Calculations with PBE, carried out in GPAW 26.7.0, are used to find the strain along [11-20] under uniaxial stress at which Si3N4 (P6_3/m) has a band gap of 4.285 eV, to within 0.005 eV. At settings other than 0, +1, +2 and +3 %, no runs could be done.

The calculation at 0 % serves as a starting point and gives 4.237 eV. The value from the first run is too low, and that run used the extreme setting. Accordingly, the search continues on the one remaining side with +1 %, which gives 4.282 eV. At +1 % the value is 4.282 eV, which satisfies the target. In all, two runs were required.